## Tuning the mean nearest-neighbour distance of BaSnO3 (cubic perovskite) by share of Ba replaced by Sr

For BaSnO3 (cubic perovskite) I look for the share of Ba replaced by Sr that brings the mean nearest-neighbour distance to 2.229 Å within 0.001 Å. The runs are PBE+D3(BJ) calculations done in CP2K 2026.2. For this question I am restricted to runs at 0, 33.3, 66.7 and 100 %.

I start at 100 % and obtain 2.227 Å. I began at an extreme setting, and the value came out too low. That leaves the settings on a single side, and of these I take 33.3 % next. The result is 2.250 Å. The results at 33.3 % and 100 % fall on either side of the target. A run at 66.7 %, in between, gives 2.229 Å. This meets the target of 2.229 Å within the tolerance, so no further run is needed.